The hunt through films that contain oxygen for a given ionisation energy

The search covers 11 films that contain oxygen, looking for one with an ionisation energy of 7.6 eV, within 0.1 eV. Each candidate is calculated separately with PBEsol in VASP 6.6.1. Earlier calculations give the mean nearest-neighbour distance of each candidate, as listed below.

```
candidate        crystal structure    film  mean nearest-neighbour distance (Å)
MnWO4(001)                    P2/c   7.5 Å                                 1.86
Zn2AgBO4(100)                I-42m   4.7 Å                                 1.70
Mg4ZnO5(110)                  I4/m  14.2 Å                                 2.04
V2Zn2O7(110)                  C2/m  10.1 Å                                 1.77
Ga2O3(10-11)                  R-3c   8.3 Å                                 1.85
SrSnO2(010)                 P2_1/m   4.4 Å                                 2.14
ScIn2Cu3O6(010)               C2/m  14.8 Å                                 1.90
MgScGaO4(11-20)                R3m   6.6 Å                                 1.92
Hf2N2O(100)                   C2/m  17.7 Å                                 2.09
Al2CO(11-20)                 P-6m2   5.2 Å                                 1.93
GaInO3(001)                   C2/m  11.8 Å                                 1.90
```

Within films that contain oxygen, earlier results link a larger mean nearest-neighbour distance to a lower ionisation energy in most cases. That link steers the choice.

Calculated first, GaInO3(001) yields an ionisation energy of 6.6 eV. The value is below the target, so the next choice is V2Zn2O7(110), with a smaller mean nearest-neighbour distance of 1.77 Å, and it gives 7.5 eV. That is close enough to the target to end the search, after two runs, with this crystal.